## Which of the crystals that contain niobium has the wanted minimum direct gap

Below, 8 crystals that contain niobium are examined one at a time until one has a minimum direct gap within 0.030 eV of 3.086 eV. Each minimum direct gap is calculated with TASK in GPAW 26.7.0. Before these calculations, all structures had been relaxed with r2SCAN.

The following table lists the known mean atomic mass of each candidate.

```
candidate         structure  mean atomic mass (u)
LaNbSi2O8             I-4m2                  34.7
YNbSi2O8              I-4m2                  30.5
AgNbO3     cubic perovskite                  49.8
NaNbO3     cubic perovskite                  32.8
LiNbO3     cubic perovskite                  29.6
NbAlSi2O8             I-4m2                  25.3
AgNbO3                  R-3                  49.8
ScNbSi2O8             I-4m2                  26.8
```

Earlier results for crystals that contain niobium show that those with a higher mean atomic mass mostly have a smaller minimum direct gap. This guides the choice of the next candidate.

The search begins with NaNbO3, and the result is 3.248 eV.

The result lies above the target, so the search moves to a higher mean atomic mass. AgNbO3 (cubic perovskite), at 49.8 u, gives 2.264 eV.

The last two results, joined by a straight line, suggest a mean atomic mass of about 35.6 u. Among those left, LaNbSi2O8 (34.7 u) is closest. The result is 3.066 eV.

The search therefore ends with this crystal.